Calculations with MACE-MPA-0 in MACE, one candidate at a time, look for a maximum zone-centre phonon frequency without LO shift of 670.70 cm⁻¹ within 20.00 cm⁻¹ among 12 crystals of space group Cmce. The volume per atom of the candidates, from earlier calculations:

```
candidate  volume per atom (Å³)
PtGe2                      17.9
Ca2IrO4                    12.9
LaTeO                      23.3
LuBi2                      29.7
Ca2RhO4                    12.8
LaSO                       19.6
Ga                         20.2
MgHfO3                     12.4
LaSn2                      29.7
LaBi2                      33.6
LaSeO                      21.0
RuGe2                      16.7
```

Earlier results for crystals of space group Cmce show that a larger volume per atom mostly goes with a lower maximum zone-centre phonon frequency without LO shift. This guides the choice of candidates.

For LaSO, the first candidate, maximum zone-centre phonon frequency without LO shift is 468.15 cm⁻¹.

Since the target is undershot, the next candidate is Ca2IrO4, whose volume per atom is smaller at 12.9 Å³, and it returns 663.62 cm⁻¹.

This crystal is the one looked for, and the search ends here.